The task is to find the strain along [11-20] under uniaxial stress at which the volume per atom of TiSiC2 (P6_3mc) reaches 11.895 Å³, within 0.005 Å³. Calculations with MACE-MPA-0 in MACE answer this. Calculations are available only at -1.5, -0.75, 0, +0.75 and +1.5 %.

A first calculation at 0 % yields 11.854 Å³. A result that is too low calls for a change of setting. The change is chosen because stretching a crystal usually gives it more volume. +0.75 % is taken next. It yields 11.876 Å³. The straight line through the last two points gives +1.40 %. The nearest possible setting is +1.5 %. There the value is 11.895 Å³. The target of 11.895 Å³ is reached within the tolerance. The search ends after three runs.